### Identifying crystals of space group Cmmm that contain palladium with a target degree of spin polarisation near the Fermi level

This study searches 9 crystals of space group Cmmm that contain palladium for a degree of spin polarisation near the Fermi level of 62.2 % within 1.0 %. Each candidate is evaluated in turn with PBEsol as implemented in Quantum ESPRESSO. Each candidate is listed below together with its mean atomic mass, which is known beforehand.

| candidate | mean atomic mass (u) |
|---|---|
| Ni2PdPt | 104.7 |
| Ni3Pd | 70.6 |
| CoPd | 82.7 |
| Fe2PdPt | 103.3 |
| Fe2Ni2PdPt3 | 115.1 |
| FePd3 | 93.8 |
| Mn3AuPd2 | 95.8 |
| MnFePdPt | 103.1 |
| MnNi2Pd2Pt3 | 121.3 |

Previous results for crystals of space group Cmmm that contain palladium reveal an inverse correlation: those with a higher mean atomic mass mostly exhibit a lower degree of spin polarisation near the Fermi level. This informs the order of evaluation.

The search starts with MnFePdPt, yielding 45.1 %.

Since the result lies below the target, the next candidate should have a lower mean atomic mass. The choice is CoPd (82.7 u), giving 74.4 %.

From a linear estimate through the last two points, the target should lie at a mean atomic mass of approximately 91.2 u. We therefore calculate FePd3 (93.8 u), the nearest remaining candidate, obtaining 61.6 %.

This crystal thus satisfies the target, and the search ends after three runs in total.